The band gap of Mo4Se7S (Pm) as a function of strain along [100] under uniaxial stress

Calculations with vdW-DF-cx in SIESTA were used to determine the strain along [100] under uniaxial stress for which Mo4Se7S (Pm) reaches a band gap of 0.71 eV, within 0.01 eV. Before the calculations, the structures were relaxed with a different method, r2SCAN+D3(BJ). Calculations are available only at -2, -1, 0, +1 and +2 %, so the answer is limited to these settings.

Starting at +1 %, we obtain 0.78 eV. As the result is too high and the direction is not yet known, a second run at 0 % followed, giving 0.83 eV.

The last two runs, joined by a straight line, suggest roughly +2.4 %, and the nearest setting we could use, +2 %, yields 0.72 eV. The target is reached at +2 %, with a value of 0.72 eV, after three runs.